The goal was to identify which of 11 crystals that contain indium has a volume per atom of 34.0 Å³ to within 0.6 Å³. For this purpose, the volume per atom was calculated with r2SCAN+D3(BJ) in VASP, one candidate after another. As a guide to the search, the table below lists the mean atomic mass of each candidate, which is already known.

```json
[
  {"candidate": "Al7InP8", "structure": "P-3m1", "mean atomic mass (u)": 34.47},
  {"candidate": "In2SeS", "structure": "Cm", "mean atomic mass (u)": 85.17},
  {"candidate": "Ga3In3Se4S2", "structure": "Cm", "mean atomic mass (u)": 77.80},
  {"candidate": "In2Ge2O7", "structure": "C2/m", "mean atomic mass (u)": 44.26},
  {"candidate": "InS", "structure": "R3m", "mean atomic mass (u)": 73.44},
  {"candidate": "InN", "structure": "zinc blende", "mean atomic mass (u)": 64.41},
  {"candidate": "AlInB6P4N4", "structure": "Pm", "mean atomic mass (u)": 24.16},
  {"candidate": "GaIn3Te4", "structure": "Pm", "mean atomic mass (u)": 115.57},
  {"candidate": "InBAsN", "structure": "P-6m2", "mean atomic mass (u)": 53.64},
  {"candidate": "In8Se5S3", "structure": "Cm", "mean atomic mass (u)": 88.10},
  {"candidate": "GaInSeS", "structure": "R3m", "mean atomic mass (u)": 73.89}
]
```

Earlier results for crystals that contain indium link a higher mean atomic mass to a larger volume per atom in most cases, and this tendency served as a guide in choosing among them.

The first candidate, Ga3In3Se4S2, gives a volume per atom of 26.1 Å³. As the value lies below the target, the search continued with GaIn3Te4, which has a higher mean atomic mass of 115.57 u and gives 34.4 Å³. For GaIn3Te4, we obtain 34.4 Å³, which meets the target, so no further candidates were calculated beyond the two runs already made.